Density across crystals of two elements: a targeted search

Target: a density of 8.032 g/cm³ ± 0.200 g/cm³. Candidates: 9 crystals of two elements. Method: HSEsol, the unnamed code, one candidate per run.

Known mean atomic mass of the candidates:

| candidate | mean atomic mass (u) |
|---|---|
| SiC (zinc blende) | 20.0 |
| GaAs (zinc blende) | 72.3 |
| HgSe (zinc blende) | 139.8 |
| ZnS (zinc blende) | 48.7 |
| GaN (zinc blende) | 41.9 |
| BAs (zinc blende) | 42.9 |
| ErBi (rock salt) | 188.1 |
| BN (zinc blende) | 12.4 |
| SnTe (rock salt) | 123.2 |

Earlier results for crystals of two elements show that those with a higher mean atomic mass mostly have a higher density. This guides the choice of candidates. First to be calculated is GaAs, with 5.366 g/cm³. Too low. Moving to a higher mean atomic mass, the search takes HgSe, whose mean atomic mass is 139.8 u, and obtains 8.127 g/cm³. The crystal sought has thus been found, and the search is complete.